Candidate crystals that contain aluminium for a prescribed band gap

Among 11 crystals that contain aluminium, the aim is to find one with a band gap of 2.040 eV, within 0.080 eV. The band gap is calculated with PBE in CP2K, one candidate at a time. All calculations start from structures that had been relaxed with PBEsol. The candidates and their known mean atomic masses are listed below.

| candidate | structure | mean atomic mass (u) |
|---|---|---|
| Al2CdPt | P-3m1 | 90.36 |
| InAlN2 | P4/mmm | 42.45 |
| SrZrAl2O6 | P4/mmm | 32.88 |
| AlGa4InP6 | Cm | 50.54 |
| ScAl2GaN4 | Pm | 28.08 |
| Al5Ni2IrRu | Pmm2 | 60.62 |
| AlGaIn2O6 | R-3 | 42.23 |
| Al4SbAs2P | Pm | 51.31 |
| Al4Co3Ru | P4/mmm | 48.22 |
| Y3AlGa2In2N8 | Cm | 48.43 |
| Al4NiCu3 | Pmmm | 44.66 |

Among crystals that contain aluminium, a higher mean atomic mass mostly goes with a smaller value of the band gap, according to earlier results. The search uses this relation.

First, Al2CdPt is examined. Its band gap is 0.000 eV. Too low a value calls for a lower mean atomic mass. The candidate Al5Ni2IrRu, with 60.62 u, is calculated next and gives 0.000 eV. Since the result is too low, a candidate with a lower mean atomic mass is chosen. ScAl2GaN4 has a mean atomic mass of 28.08 u and gives 3.239 eV. A linear estimate based on the two most recent results suggests a mean atomic mass of about 40.13 u. The nearest remaining crystal is AlGaIn2O6, whose mean atomic mass is 42.23 u. It gives 1.988 eV. It meets the target of 2.040 eV within the tolerance. The search ends after four runs.